### Finding the share of In replaced by Ga that gives ZnIn2Te4 (I-4) the wanted lattice parameter c

The goal is a lattice parameter c of 6.0158 Å for ZnIn2Te4 (I-4), within 0.0050 Å. We vary the share of In replaced by Ga and calculate each setting with PET-MAD-S 1.6 in UPET. We can run the calculations only at 0, 25, 50, 75 and 100 %.

We begin with 75 %, which gives 6.0299 Å. Since the value is too high and one point gives no direction, we add a run at 25 %, which yields 6.1185 Å. The last step moves the result in the wrong direction. We turn back to 100 % and get 6.0036 Å. The search ends without a match. The neighbouring settings 75 % and 100 % bracket 6.0158 Å, yet both results miss the tolerance. 100 % comes closest at 6.0036 Å, and linear interpolation between the two puts the target at about 88 %.

Here are all of these runs in one table, in the order we ran them.

```
share replaced (%),c (Å)
75,6.0299
25,6.1185
100,6.0036
```